The target is a volume per atom of 22.965 Å³ for ZnAl2Se4 (I-42m), with a tolerance of 0.070 Å³. The setting varied is the biaxial strain in the (110) plane. Each run uses PBEsol+U in VASP. Runs were possible only at the settings -2, -1, 0, +1 and +2 %.

A first calculation at 0 % returns 23.318 Å³. The result so far is too high. It is known that stretching a crystal usually gives it more volume. The next run therefore uses −2 %. It gives 22.598 Å³. Fitting a straight line to the last two runs points to about −1.0 %. We take −1 % as the nearest option. The result is 22.952 Å³. This value meets the target of 22.965 Å³ within the tolerance. The search is complete.

Each run mentioned so far appears in the table below. Rows follow the order in which the runs were made.

```json
[
  {"strain (%)": 0, "volume per atom (Å³)": 23.318},
  {"strain (%)": -2, "volume per atom (Å³)": 22.598},
  {"strain (%)": -1, "volume per atom (Å³)": 22.952}
]
```